Which biaxial strain in the (100) plane gives Ge2SiN4 (I-42d) a density of 5.16 g/cm³? A result within 0.01 g/cm³ counts as a hit. Runs are made with r2SCAN in VASP 6.6.1. Only a fixed set of settings is available. These are -2.25, -1.5, -0.75 and 0 %.

The first setting tried is 0 %. It yields 5.09 g/cm³.

The last result was too low. The next step follows from the fact that stretching a crystal usually lowers its density. We therefore try -0.75 %. The run gives 5.13 g/cm³.

The last two runs give a linear estimate of about -1.31 %. The nearest available setting is -1.5 %. There we get 5.16 g/cm³.

This result matches 5.16 g/cm³ within the tolerance. So the search is complete.